The question in this section is which of 13 crystals that contain phosphorus has a minimum direct gap of 3.1 eV, to within 0.1 eV. The minimum direct gap was calculated one candidate at a time with PBEsol in the unnamed code.

The mean atomic mass was already available for all the candidates and is listed below.

| candidate | structure | mean atomic mass (u) |
|---|---|---|
| AlP | zinc blende | 29 |
| GaP | zinc blende | 50 |
| CoP2 | P2_1/c | 40 |
| TlPO4 | Cmcm | 50 |
| ZnSiP2 | chalcopyrite | 39 |
| SrLi4P2 | R-3m | 25 |
| B6P | R-3m | 14 |
| BP | zinc blende | 21 |
| ZnGeP2 | chalcopyrite | 50 |
| Rb2PdP2 | Cmcm | 68 |
| InP | wurtzite | 73 |
| TaTlP2O8 | P-3m1 | 48 |
| InP | zinc blende | 73 |

In earlier results for crystals that contain phosphorus, the mean atomic mass and the minimum direct gap mostly move in opposite directions, with a higher mean atomic mass going with a smaller minimum direct gap, and this guided the choice.

I began with Rb2PdP2, which gives 1.1 eV. Since the result is too low, I moved to AlP, whose mean atomic mass is lower at 29 u, and this gives 3.1 eV. Since this is within the tolerance, the search ended here with the crystal that was being looked for, having needed two runs.